I look among 15 crystals that contain calcium for one with a formation energy of −0.4904 eV/atom, within 0.1000 eV/atom. Each candidate is calculated separately with r2SCAN in VASP. From earlier calculations I already know the volume per atom of every candidate:

| candidate | structure | volume per atom (Å³) |
|---|---|---|
| Ca6SiSnN2 | Fm-3m | 22.8 |
| CaHF | P4/nmm | 13.4 |
| CaZrNi2Sb2 | R3m | 20.4 |
| Ba2Ca2BiSbS | I4mm | 36.1 |
| SrCa2N2 | P-3m1 | 18.6 |
| SrCaTa2O6 | P4/mmm | 13.0 |
| Ca3Ag3BiP2 | P-6 | 22.1 |
| Ca2AlBiO6 | Fm-3m | 12.0 |
| CaC2 | rutile | 17.3 |
| Ca2C | antifluorite | 20.6 |
| SrCaZr2O6 | Fm-3m | 14.1 |
| CaCdO2 | P4/mmm | 13.5 |
| Ca2PbO4 | Pbam | 13.9 |
| CaPb3 | Cu3Au type | 29.8 |
| Ca2Si | antifluorite | 30.7 |

Earlier results for crystals that contain calcium show that those with a larger volume per atom mostly have a higher formation energy. I use this to choose the next candidate.

For CaHF, the first candidate, I get a formation energy of −2.4488 eV/atom. The result is below the target. I therefore choose Ca6SiSnN2, with a larger volume per atom of 22.8 Å³, and get −0.8512 eV/atom. Too low. The next candidate should have a larger volume per atom, so I pick CaPb3 (29.8 Å³), which gives −0.4092 eV/atom. That fits −0.4904 eV/atom within the tolerance, and the search ends after three runs.